Setting the lattice parameter a of ScRu (CsCl type) through the share of Ru replaced by Al

At what share of Ru replaced by Al does the lattice parameter a of ScRu (CsCl type) come to 3.169 Å, within 0.009 Å? The runs below, done with PBEsol in Quantum ESPRESSO 7.5, answer this. Keep in mind that we can run it at 0, 25, 75 and 100 %, and at no other setting.

The first setting tried was 75 %, and it gave 3.299 Å. This is above the target, but a single run doesn't show which way to move. A second run at 25 % gave 3.207 Å.

A linear estimate from the last two runs gives about 4 %. The next run was therefore at 0 %, the nearest available setting, with a result of 3.165 Å. This result is close enough to 3.169 Å, so no further runs are needed. The search took three runs in total.